## Screening sheets that contain vanadium for a target work function

Which of these 10 sheets that contain vanadium has a work function of 5.87 eV, within 0.04 eV? I calculated the work function one candidate at a time with PBE+D3(BJ) in GPAW 26.7.0. Earlier calculations give the mean nearest-neighbour distance of every candidate, listed below.

| candidate | form | mean nearest-neighbour distance (Å) |
|---|---|---|
| HfTaVSe6 | single layer | 2.569 |
| VSn2Se3S3 | 2 layers | 2.513 |
| VAlSe4 | single layer | 2.492 |
| VSe2 | single layer | 2.480 |
| VTe2 | 4 layers | 2.674 |
| VOF | single layer | 1.968 |
| VSn2Se4S2 | single layer | 2.541 |
| Zr2HfVSe8 | single layer | 2.599 |
| VAlTe4 | single layer | 2.732 |
| VS2 | turned 180°, S over a hollow | 2.347 |

Past results on sheets that contain vanadium point one way. A larger mean nearest-neighbour distance usually comes with a smaller work function, and that helps decide what to try.

1. Candidate 1 is VAlTe4, with a work function of 4.90 eV.
2. Too low. Going to a smaller mean nearest-neighbour distance, I picked VS2 (2.347 Å), which gives 5.99 eV.
3. A straight line through the last two results puts the target at a mean nearest-neighbour distance of about 2.389 Å. Among the remaining candidates, VSe2 comes nearest, at 2.480 Å. It gives 4.96 eV.

Nothing found after three runs. The goal was 5.87 eV, and the results point to a mean nearest-neighbour distance somewhere between 2.347 Å and 2.480 Å. No candidate left to try sits in that range. The nearest value came from VS2, with 5.99 eV.